Target for this search: a density of 6.32 g/cm³, within 0.10 g/cm³, among 14 crystals that contain selenium. The candidates are calculated one by one with SevenNet-0+D3(BJ) in SevenNet. The mean atomic mass of each candidate, known beforehand, is given in the table below.

| candidate | structure | mean atomic mass (u) |
|---|---|---|
| ZnIn2Se4 | Aem2 | 87.27 |
| ZnHg2Te2Se | I-4m2 | 133.46 |
| CdHg2Se3 | P3m1 | 125.08 |
| Sb4Se3S3 | Pmc2_1 | 82.01 |
| Zn4CdSe5 | I-4m2 | 76.88 |
| Ga2Tl2TeSe3 | P3m1 | 114.09 |
| Al4TeSeS2 | P3m1 | 47.33 |
| Bi2Sb2Se3S3 | Cm | 99.46 |
| MgSe | rock salt | 51.64 |
| Ga2In2TeSe3 | P3m1 | 91.70 |
| Zr2HfTiSe8 | I-42m | 86.71 |
| ZnIn2Se4 | I-4 | 87.27 |
| VCu3Se4 | P-43m | 69.68 |
| Sn3Se4S2 | C2/m | 81.79 |

Among crystals that contain selenium, a higher mean atomic mass has in earlier results mostly gone with a higher density, and the selection is made accordingly.

The search began with Sn3Se4S2. Its density came out as 5.64 g/cm³.

Too low. Following the rule of thumb, Bi2Sb2Se3S3 was chosen next for its higher mean atomic mass of 99.46 u, and it gave 6.37 g/cm³.

The result matches the target of 6.32 g/cm³, so this is the crystal that was looked for. The search took two runs.